**Adjusting the strain along [110] under uniaxial stress to reach a target minimum direct gap in Na4MgTe2Cl2 (I4/mmm)**

A value of the strain along [110] under uniaxial stress is looked for at which the minimum direct gap of Na4MgTe2Cl2 (I4/mmm) lies within 0.010 eV of 1.139 eV. The calculations are done in Quantum ESPRESSO with LDA. The structures were not relaxed in these calculations. They had already been relaxed with PBE. Runs are restricted to a fixed set of settings, namely -2.25, -1.5, -0.75 and 0 %.

At 0 %, the first run gives 1.204 eV. The first run was made at an end of the range, and the value obtained was too high. Only the settings on one side therefore remain, so -1.5 % is tried next. It gives 1.070 eV. The next setting is found with a straight line through the last two runs, which meets the target at about -0.73 %. At -0.75 %, the nearest setting available, a value of 1.138 eV is obtained. The target is therefore met within the tolerance, and the search ends here after three runs.